Calculations with PBEsol in the unnamed plane-wave code are used to find which of 10 aluminium-doped crystals that contain oxygen reaches a change in volume per atom of 0.928 %, within 0.100 %. We go through the candidates one by one. Before we begin, it helps to see what is known. Earlier calculations give the following distances to the site's neighbours for the candidates.

\begin{tabular}{lrrr}
\hline
candidate & crystal structure & defect & mean distance to neighbours (Å) \\
\hline
Mg3Zn2O5 & R-3m & Al-doped, cell of 40 atoms & 1.98 \\
BaNi2As2O8 & R-3 & Al-doped, cell of 52 atoms & 1.91 \\
SiGe3O8 & C2/m & Al-doped, cell of 48 atoms & 1.89 \\
ScGa2InO6 & R3 & Al-doped, cell of 40 atoms & 1.98 \\
ZnGa2O4 & spinel & Al-doped, cell of 28 atoms & 1.84 \\
Pb3O4 & Pbam & Al-doped, cell of 28 atoms & 2.00 \\
SiGeN2O & P2\_1 & Al-doped, cell of 30 atoms & 1.82 \\
NiMoO4 & P2/c & Al-doped, cell of 24 atoms & 1.92 \\
Mg5Zn2O7 & C2/m & Al-doped, cell of 42 atoms & 1.98 \\
Sr2RuSnO6 & I4/m & Al-doped, cell of 40 atoms & 1.95 \\
\hline
\end{tabular}

Earlier results for aluminium-doped crystals that contain oxygen show that those with a larger distance to the site's neighbours mostly have a smaller change in volume per atom. We use this to guide the choice.

The search opens with Al-doped NiMoO4, whose change in volume per atom turns out to be -1.081 %. Too low. To bring the value up, we move to a smaller distance to the site's neighbours. The next candidate is Al-doped SiGe3O8 with 1.89 Å, and it gives 0.991 %. This crystal meets the target of 0.928 %. The search took two runs.